Our question: at what strain along [001] under uniaxial stress does the effective electron mass of BrF3 (Cmc2_1) reach 1.447 mₑ, within 0.010 mₑ? We answer it with r2SCAN calculations in GPAW. All structures had already been relaxed with r2SCAN+D3(BJ). The calculations here used those structures. Keep in mind that we cannot pick any setting we like. Runs exist for 0, +1, +2 and +3 % and nothing else.

Our starting point is +3 %. There the value is 1.657 mₑ. The first run sat at the edge of the available settings. Its result was too high, so every remaining candidate lies on one side. We try +2 % and get 1.561 mₑ.

From a straight line through the last two results, we expect the target near +0.8 %. The nearest setting on offer is +1 %. There we get 1.500 mₑ. A linear estimate from the last two runs puts the target near +0.1 %. We take the closest setting we have, 0 %. The result is 1.444 mₑ. This is close enough to the target of 1.447 mₑ. We stop here.